## A screen of crystals of space group R3m by Grüneisen parameter

The target is a Grüneisen parameter of 0.462, within 0.020. There are 9 crystals of space group R3m to choose from. Candidates are calculated one by one, using PBEsol in Quantum ESPRESSO.

Each candidate's Debye temperature comes from an earlier calculation. The table gathers these values.

| candidate | elastic Debye temperature (K) |
|---|---|
| MgCdTe2 | 168.42 |
| GaInN2 | 456.63 |
| AlBN2 | 1070.01 |
| B2SbAs | 548.27 |
| GaAlAs2 | 353.42 |
| MgCdS2 | 261.13 |
| GaAlN2 | 722.68 |
| ZnCdSeS | 241.86 |
| MgCdSe2 | 203.56 |

Earlier results cover crystals of space group R3m. In them, the Grüneisen parameter is mostly larger where the Debye temperature is higher. This helps decide which candidate to try.

The first candidate is GaAlAs2. Its Grüneisen parameter comes out at 0.679. This lies above the target. A lower Debye temperature should help. MgCdTe2 is taken next, with a Debye temperature of 168.42 K. The result is 0.470. That is close enough to 0.462. So this crystal is the answer. It took two runs.